InP (zinc blende): finding the pressure that gives a target density

The question addressed by these GFN1-xTB calculations in tblite 0.8.0 is at which pressure the density of InP (zinc blende) equals 4.629 g/cm³, within a tolerance of 0.020 g/cm³. Runs can be performed at 0, 1.5, 3 and 6 GPa, and at no settings in between.

A first calculation at 0 GPa returns 4.540 g/cm³. At this point the result is too low. It is known that pressure raises the density. This points the search toward 3 GPa, where the value is 4.725 g/cm³. A straight line through the last two runs reaches the target at about 1.4 GPa. The nearest available setting is 1.5 GPa, which gives 4.636 g/cm³. The result lies within the tolerance, and the search is complete after three runs.